# Locating the biaxial strain in the (010) plane at which HfTi3Si3Ge (Pm) attains a prescribed volume per atom

The question here is at which biaxial strain in the (010) plane the volume per atom of HfTi3Si3Ge (Pm) reaches 16.557 Å³, within 0.030 Å³, and calculations with PBE in VASP are used to answer it. The search is confined to the settings 0, +1.2, +2.4 and +3.6 %, since these are the only ones at which a run can be made.

The search opens with a run at +2.4 %, which gives 16.309 Å³.
It is known that stretching a crystal usually gives it more volume. With the current value too low, this fixes the side on which the search must continue, and the run with +3.6 % returned 16.541 Å³.
This lies within the tolerance, and the search ends here.